Finding the pressure at which Ga5InAs3P3 (P3m1) reaches the wanted lattice parameter a

This report tracks a search for the pressure that brings the lattice parameter a of Ga5InAs3P3 (P3m1) to 3.97 Å within 0.01 Å, using PBE in VASP. Only the settings 0, 1.5, 3 and 4.5 GPa are available for runs.

At 0 GPa, the first run gives 4.03 Å.

So far the result is too high, and pressure usually shortens the lattice parameters. The search therefore moves to 3 GPa, giving 3.97 Å. This is within tolerance of the target, so the search ends.